## Finding the biaxial strain in its plane that gives HfSnTe2Se2 (single layer) a target mean nearest-neighbour distance

We want the mean nearest-neighbour distance of HfSnTe2Se2 (single layer) to come to 2.741 Å, give or take 0.002 Å, and we look for the biaxial strain in its plane that does this. Each run is a PET-MAD-S 1.6 calculation in UPET. The available settings are -3, -1.5, 0, +1.5 and +3 %, and no others can be used for a run.

Our first calculation is at 0 %. It gives 2.759 Å. So far the result is too high. We know that stretching a crystal usually moves its atoms apart, and this tells us which side to move to. The next setting is −3 %, and it gives 2.742 Å. That is within the tolerance, and the search ends here.